Locating the thickness of a film with (001) faces at which Pt2Ir (Immm) attains a target density of states near the Fermi level

Calculations with PBE (SIESTA 5.4.2) are used to find the thickness of a film with (001) faces that brings the density of states near the Fermi level of Pt2Ir (Immm) to 1.84 states/eV per atom, within 0.02 states/eV per atom. Calculations are available only at the following settings: 4.2, 8.3, 12.5 and 16.7 Å.

An initial run at 8.3 Å gives 2.01 states/eV per atom. The result is above the target. A single run does not indicate the direction, so 12.5 Å is tested next, giving 1.85 states/eV per atom. With this result inside the tolerance, the search concludes after two runs.